To find the biaxial strain in the (001) plane at which Zr2HfTiN4 (Pmm2) has a mean nearest-neighbour distance of 2.224 Å (within 0.002 Å), I ran a series of MACE-MPA-0 calculations with MACE. Keep in mind that the available settings are limited to -3, -1.5, 0, +1.5 and +3 %.

The first run, at +3 %, gives 2.231 Å. The value so far is too high, and since stretching a crystal usually moves its atoms apart, the next setting to try is +1.5 %, which gives 2.223 Å.

That meets the target within the tolerance, so we can stop here. If the value is to be 2.224 Å exactly, interpolation between the runs gives about +1.69 %.